Here we search for the biaxial strain in the (0001) plane that gives Pb4TeSeS2 (R3m) a mean nearest-neighbour distance of 3.0594 Å, with a tolerance of 0.0020 Å, by running MACE-MPA-0 calculations in MACE. Runs are available at -3, -2, -1 and 0 % and at no other settings.

We start at 0 % and get 3.0779 Å. A value that is too high can be corrected with some basic physics: stretching a crystal usually moves its atoms apart. So we move to -1 %. This gives 3.0683 Å. A straight line through the last two runs reaches the target at about -1.9 %. The nearest available setting is -2 %, which gives 3.0586 Å. This result is close enough to the target, so the search stops after three runs.

The table below lists every run described above, in the order in which it was made.

```json
[
  {"strain (%)": 0, "mean nearest-neighbour distance (Å)": 3.0779},
  {"strain (%)": -1, "mean nearest-neighbour distance (Å)": 3.0683},
  {"strain (%)": -2, "mean nearest-neighbour distance (Å)": 3.0586}
]
```